## BP (wurtzite): adjusting pressure to reach a chosen lattice parameter c

Goal: find the pressure at which the lattice parameter c of BP (wurtzite) reaches 5.3169 Å, within 0.0050 Å. We run WC calculations in SIESTA 5.4.2. The only settings we can calculate are 0, 2.5, 5, 7.5 and 10 GPa.

At 2.5 GPa the calculation returns 5.2893 Å. The value so far is too low. Since pressure usually shortens the lattice parameters, the next run moves to 0 GPa, which gives 5.3144 Å. That is within the tolerance. The search takes two runs in total.